**Tuning the volume per atom of Ru (hcp) by biaxial strain in the (0001) plane**

Using UPET 0.3.1 with PET-OMat-S, we searched for the biaxial strain in the (0001) plane that brought the volume per atom of Ru (hcp) to 13.58 Å³, within a tolerance of 0.03 Å³. Only the settings -3, -2, -1 and 0 % were available for the calculations.

A first calculation was performed at -3 % and yielded 13.15 Å³.

The result was too low, so the next setting was taken on the side indicated by the relation that stretching a crystal usually gives it more volume. -1 % was then calculated, giving 13.56 Å³.

At -1 %, the 13.56 Å³ obtained met the target. The search required two runs.